To find a minimum direct gap of 5.5 eV, within 0.2 eV, among 16 crystals that contain silicon, I ran PBEsol calculations in VASP for one candidate after another. The crystal structures had been relaxed with PBE before these calculations.

The mean atomic mass is already known for all candidates:

```
candidate,mean atomic mass (u)
ZrHfSi2O8 (Pmmm),37.8
SiGe (R-3m),50.4
SiGe (Pmma),50.4
Si10GeSn (Cm),39.3
ZnSiO3 (C2/m),28.3
RuSi (P2_13),64.6
SiAs2O5 (Cmc2_1),32.2
SiGeSnO6 (P2),35.0
SiO2 (Pna2_1),20.0
Zr2TiSiO8 (I-4),32.2
Sc2SiGeO7 (Cm),27.5
Si3Ge (P3m1),39.2
SnSiO4 (Cmmm),35.1
Si4SnC5 (P3m1),29.1
Hf2SiSnO8 (I-4m2),52.6
MgZnSi4O10 (Amm2),22.6
```

For crystals that contain silicon, previous results indicate that the mean atomic mass and the minimum direct gap tend to move in opposite directions: where the mean atomic mass is higher, the minimum direct gap is mostly smaller. This informs the order of candidates.

1. Starting with SiAs2O5, the result is 3.4 eV.
2. The value is too low. Moving to a lower mean atomic mass, the next candidate was MgZnSi4O10, with 22.6 u, and it gave 4.2 eV.
3. That is too low, so the next candidate should have a lower mean atomic mass: SiO2, at 20.0 u. It gave 5.6 eV.

The result agrees with 5.5 eV, which identifies this crystal as the one sought.